Looking for the pressure that gives TaVMoO8 (Cm) the wanted effective hole mass

Task: tune the pressure until TaVMoO8 (Cm) has an effective hole mass of 2.175 mₑ, within 0.010 mₑ. All runs are r2SCAN in VASP. The available settings are limited to 0, 2.5, 5, 7.5 and 10 GPa, and the answer must be sought among these.

Starting point 0 GPa, result 2.246 mₑ. Since the first run already used an extreme setting and its value was too high, the search can only move one way. 5 GPa is next and gives 2.121 mₑ. From a straight line through the two latest results, the target should be near 2.8 GPa. At 2.5 GPa, the closest option, the result is 2.180 mₑ. That matches 2.175 mₑ within the tolerance. Search finished.